Task: find the biaxial strain in the (0001) plane at which Al5InN6 (P3m1) has a minimum direct gap of 1.64 eV (tolerance 0.02 eV). Calculations are run with r2SCAN in GPAW. Only the settings -3, -2, -1 and 0 % are available for calculation.

A first run at 0 % gives 1.86 eV. The first run was made at an end of the available range and gave a value that was too high, so only settings on one side remain. −2 % was run next and gave 1.64 eV. This falls within the tolerance, so no further settings were tried.